The aim is the share of Rb replaced by Cs at which Rb (bcc) has a density of 1.67 g/cm³, to within 0.02 g/cm³. Calculations use PBEsol in GPAW. The available settings are 0, 25, 50, 75 and 100 %. No other setting can be run.

Starting at 50 %, the result is 1.90 g/cm³.

Too high, but the direction is not yet clear from a single run. A second run at 25 % gives 1.80 g/cm³.

That moved toward the target without reaching it, so the search goes on to 0 %, which gives 1.67 g/cm³.

This is within the tolerance. The search is complete after three runs.

Taken together, the runs form the sequence shown in the table below, from first to last.

| share replaced (%) | density (g/cm³) |
|---|---|
| 50 | 1.90 |
| 25 | 1.80 |
| 0 | 1.67 |